Calculations with SCAN in VASP were used to find, among 10 crystals that contain germanium, one whose minimum direct gap is 0.7 eV, within 0.1 eV. One candidate was calculated at a time. The calculations were done on structures that had previously been relaxed with PBEsol. The mean atomic mass is already known for every candidate and is listed below:

```
candidate          mean atomic mass (u)
Ge2SnN4 (Cc)                      45.71
Ge3Sn3N8 (Imm2)                   49.01
SiGePb2O8 (Pm)                    53.59
SrGeCO (P3m1)                     47.06
TlAgGe2O6 (R-3)                   55.35
SiGe2SnO8 (Immm)                  35.00
SiGe3 (R-3m)                      61.49
SiGeSn2O8 (Imm2)                  38.84
Si2Ge3SnN8 (Pm)                   36.06
CsNaGeCl6 (F-43m)                 49.03
```

Among crystals that contain germanium, earlier results indicate that the minimum direct gap is mostly smaller where the mean atomic mass is higher. This served as a guide in the search.

First, Ge2SnN4 was calculated, with a result of 1.3 eV.

To bring the result down, CsNaGeCl6 was taken next, as its mean atomic mass of 49.03 u is higher. It gave 1.9 eV.

The result for CsNaGeCl6 moved away from the target, against the rule of thumb, so the mean atomic mass is not all that counts. The search was continued. To bring the result down, SiGe3 was taken next, as its mean atomic mass of 61.49 u is higher. It gave 0.4 eV.

Too low a result was obtained, and the next candidate, TlAgGe2O6, was picked for its lower mean atomic mass of 55.35 u. Its result is 0.7 eV.

The target of 0.7 eV is met within the tolerance, so this crystal is the one that was sought.